# Sc2Al3Ga2N7 (Cm): adjusting biaxial strain in the (001) plane to obtain a required volume per atom

The aim is to find the biaxial strain in the (001) plane at which Sc2Al3Ga2N7 (Cm) attains a volume per atom of 9.16 Å³ (tolerance 0.02 Å³). Calculations with PET-OMAD-S+D3(BJ) in UPET 0.3.1 are used to answer this. Calculations are available only at the following settings: -3.6, -2.4, -1.2 and 0 %.

A first calculation is made at -2.4 %, with the result 8.99 Å³. At this stage the result is too low. It is known that stretching a crystal usually gives it more volume. The search therefore moves to -1.2 %, where the value is 9.15 Å³. With this result inside the tolerance, the search stops.